For MoO3 (single layer), we want a film height of 6.32 Å (within 0.01 Å) and ask which biaxial strain in its plane gives it. Calculations with PBEsol in Quantum ESPRESSO 7.5 were used to find out. The runs were limited to -1.5, -0.75, 0, +0.75 and +1.5 %, so no other settings were available to us.

At 0 %, the result is 6.28 Å. That falls short of the target. To find out which direction helps, we made a second run at +0.75 % and got 6.22 Å. A straight line through the last two runs reaches the target at about -0.50 %. The nearest setting we can use is -0.75 %, and it gives 6.33 Å. We stopped here, since this result is within the tolerance. In total the search took three runs.